Adjusting the lattice parameter a of Zn2Cu4GeSnSe8 (C2) by pressure

This section follows a search for the pressure at which the lattice parameter a of Zn2Cu4GeSnSe8 (C2) equals 7.8755 Å within 0.0030 Å, using PET-OMAD-S in UPET. It is worth keeping in mind that the runs are limited to a fixed set of settings, namely 0, 0.5, 1 and 1.5 GPa.

A first calculation at 0 GPa yields 7.9351 Å. As pressure usually shortens the lattice parameters, and the present value is too high, the search moves towards 0.5 GPa. With this setting we obtain 7.9150 Å. A straight line through the last two runs reaches the target at about 1.48 GPa. The nearest setting available is 1.5 GPa, which gives 7.8775 Å. Since this lies within the tolerance, no further runs are needed. In total the search took three runs.